We search 9 films with (001) faces for an ionisation energy of 6.018 eV within 0.070 eV, calculating each candidate separately with PBE in GPAW 26.7.0.

Earlier calculations supply these values of the band gap for the candidates:

```
candidate      crystal structure                    film  band gap (eV)
NaMnF4(001)               P2_1/c                   8.4 Å           1.62
Si2SnO6(001)                C2/c                   5.1 Å           1.86
Ag2SO4(001)                 Fddd                  15.3 Å           1.23
SiGeO4(001)               P2_1/c                   7.1 Å           3.01
BiS2(001)                   C2/m                  13.2 Å           1.20
CaMgZnO3(001)                  –  9 Å, Ca at the surface           1.34
CsI(001)                       –  8 Å, Cs at the surface           3.98
CsI3(001)                   Pnma                   5.2 Å           2.06
Ge(001)                 P4_32_12         5.4 Å, H-capped           1.78
```

For films with (001) faces, earlier results link a larger band gap to a higher ionisation energy in most cases, and the choice of the next candidate follows this trend.

For BiS2(001), the first candidate, the calculation yields 5.062 eV. To raise the value, the next candidate is Si2SnO6(001), with a larger band gap of 1.86 eV. It gives 6.884 eV. A linear estimate from the last two results places the target near a band gap of 1.55 eV. The closest remaining candidate is NaMnF4(001), at 1.62 eV, which yields 6.586 eV. The result exceeds the target. We pick Ag2SO4(001), with a smaller band gap of 1.23 eV, and obtain 6.062 eV. That matches the target of 6.018 eV within the tolerance, and the search ends after four runs.